Using PET-MAD-S 1.6 in UPET, we look for the biaxial strain in the (001) plane that brings the maximum zone-centre phonon frequency without LO shift of CuInS2 (I-42d) to 307 cm⁻¹, within 1 cm⁻¹. We're limited here, because the only settings available for a run are 0, +1, +2 and +3 %.

The first run is at 0 %, and it comes out at 316 cm⁻¹. The first run lay at the limit of the available settings, and its value is too high. Of the settings left, +1 % is taken next. The result is 311 cm⁻¹. From the last two runs, a straight line suggests about +1.8 %. So +2 % is next, being the nearest we have, and it comes out at 307 cm⁻¹. That does it: at +2 % we get 307 cm⁻¹, which meets the target of 307 cm⁻¹, after three runs.